We determine the biaxial strain in its plane at which the film height of CrWO6 (single layer) reaches 6.201 Å within 0.010 Å, using PET-MAD-S 1.6 calculations in UPET 0.3.1. Runs are available at 0, +1, +2 and +3 % and at no intermediate values.

Initially, at +2 %, the value is 6.052 Å. The value falls short of the target. Since a single run gives no direction, we try 0 % next, obtaining 6.207 Å. The result agrees with the target of 6.201 Å within the tolerance, and the search is complete.